Which of 13 crystals that contain cadmium has a band gap of 2.36 eV, to within 0.10 eV? To find out, the band gap is calculated for one candidate at a time with WC in FLEUR. Before any of these values were calculated, the structures were relaxed using PBE.

The candidates and their known values of mean atomic mass are these:

| candidate | structure | mean atomic mass (u) |
|---|---|---|
| Al2CdS4 | spinel | 42.1 |
| MnCdSe2 | R-3m | 81.3 |
| Zn3CdS4 | P3m1 | 54.6 |
| Sr2CdHg | Heusler | 122.1 |
| Sr3CdF8 | Pm-3m | 43.9 |
| ZnCd2Se3 | I-4m2 | 87.9 |
| MgCd | P3m1 | 68.4 |
| Sc2CdO4 | spinel | 38.0 |
| ZnCdO2 | P4/mmm | 52.4 |
| MgCdTeS | P3m1 | 74.1 |
| CdCu6Cl8 | Fm-3m | 51.8 |
| Zn4GaCdOs2 | R-3m | 103.0 |
| ZnCdTeSe | R3m | 96.1 |

Earlier results for crystals that contain cadmium show that those with a higher mean atomic mass mostly have a smaller band gap, which helps to guide the choice.

First up is MgCd: its band gap comes out at 0.00 eV. The last result is too low. Going to a lower mean atomic mass means Al2CdS4, with 42.1 u, and its result is 2.34 eV. With that result, the search has found its crystal, after two runs.